Using LDA in SIESTA, we search for the share of Bi replaced by Y that gives BiCl3 (ReO3 type) a band gap of 1.99 eV, within a tolerance of 0.10 eV. Keep in mind that the runs are limited to 0, 25, 50 and 75 %.

We start at 75 % and get 3.42 eV. We started at the edge of the range and landed too high. From here the search can only go one way, so we try 50 %. This gives 2.33 eV. The direction was right, but we are not there yet. At 25 %, further on, we get 1.98 eV. This lands close enough to 1.99 eV, and we stop. An interpolation between the runs puts the exact 1.99 eV at about 25.7 %.